## Which pressure gives Sb (R-3m) the required volume per atom

PBEsol calculations in VASP locate the pressure that gives Sb (R-3m) a volume per atom of 28.14 Å³, within 0.10 Å³. The setup permits calculations at 0, 1, 2, 3 and 4 GPa and at no other settings.

A first calculation at 0 GPa returns 29.86 Å³. The current result is too high, and pressure lowers the volume per atom. The search therefore tries 2 GPa next and obtains 28.70 Å³. The straight line through the two latest runs hits the target at about 3.0 GPa. We take 3 GPa, the nearest setting, and obtain 28.20 Å³. This is close enough to 28.14 Å³ to meet the tolerance, so no further runs follow.

For reference, the table lists each run described above in order of execution.

```
pressure (GPa)  volume per atom (Å³)
0                              29.86
2                              28.70
3                              28.20
```